For GaP (zinc blende), the biaxial strain in the (111) plane is sought at which the phonon-limited electron mobility at 300 K in the strained plane equals 177 cm²/(V s) to within 40 cm²/(V s). The runs were made in Quantum ESPRESSO with PBEsol. For the mobility, the bands were fitted to HSE06 in VASP, and the electron–phonon couplings come from a GGA in Quantum ESPRESSO. Runs are possible at -1.5, 0, +1.5 and +3 % and at no other settings.

A first run was made at +1.5 %, giving 368 cm²/(V s). The result is too high. Since one run does not show which way to go, a second run was made at -1.5 %, giving 186 cm²/(V s). This agrees with the target of 177 cm²/(V s) within the tolerance. The search is therefore completed, after two runs.